The maximum atomic spin moment of crystals that contain aluminium and the selection of a candidate

The question was which of 12 crystals that contain aluminium had a maximum atomic spin moment of 3.77 μB, within 0.20 μB. The maximum atomic spin moment was calculated with PBE+U in VASP, one candidate at a time.

Earlier calculations had already given the volume per atom for every candidate. These values are collected below.

| candidate | structure | volume per atom (Å³) |
|---|---|---|
| Eu3Al2Ru6 | Im-3m | 18.5 |
| Gd2Mg2AlSi4 | Cmce | 19.7 |
| La3Eu3Al22 | Cm | 21.2 |
| Eu6Al16Pd7 | Fm-3m | 19.2 |
| EuAl6Cu6 | C2/m | 15.1 |
| Cr2Al2HgO7 | C2/c | 13.9 |
| AlNiAg2F7 | Imma | 13.1 |
| Gd2AlAu7P3 | I-4m2 | 19.5 |
| GdAl9Co2 | P6/mmm | 17.1 |
| MnAl2BiO6 | R3 | 10.7 |
| VAlPbO4 | Cmce | 12.9 |
| Al7FeBi4O18 | P2 | 12.6 |

For crystals that contain aluminium, earlier work had found that the maximum atomic spin moment tended to be larger when the volume per atom was larger. This served as a guide in choosing candidates.

The first crystal calculated was Eu3Al2Ru6. Its maximum atomic spin moment came out at 6.78 μB. Since the result was too high, the search moved to AlNiAg2F7, a crystal with a smaller volume per atom of 13.1 Å³. Its value was 1.85 μB. A straight line through the last two results put the target at a volume per atom of about 15.2 Å³. Of the candidates left, EuAl6Cu6 came nearest, at 15.1 Å³, and it gave 6.68 μB. By a linear estimate through the last two results, the target lay at a volume per atom of about 13.9 Å³. Of those not yet calculated, Cr2Al2HgO7, at 13.9 Å³, came closest. It gave 2.94 μB. After four runs, the search was brought to a close with no crystal found. The results gathered up to that point, read according to the guiding rule, placed the volume per atom of the sought crystal between 13.9 Å³ and 15.1 Å³. No remaining candidate had a value in that interval, and the closest result had been 2.94 μB for Cr2Al2HgO7.